At which strain along [0001] under uniaxial stress does the maximum zone-centre phonon frequency without LO shift of Ag (hcp) reach 160.32 cm⁻¹, within 0.60 cm⁻¹? Calculations with EAM in LAMMPS 22 Jul 2025 answer this. Each candidate setting must come from this list: -1, -0.5, 0, +0.5 and +1 %.

At −0.5 %, the calculation returns 169.02 cm⁻¹. That is too high, and one run does not show which way to go, so we try +0.5 %. It gives 163.07 cm⁻¹. Fitting a straight line to the last two runs, we expect the target at about +0.96 %. The run at +1 %, the nearest setting, returns 160.06 cm⁻¹. That is within the tolerance, so the search stops here.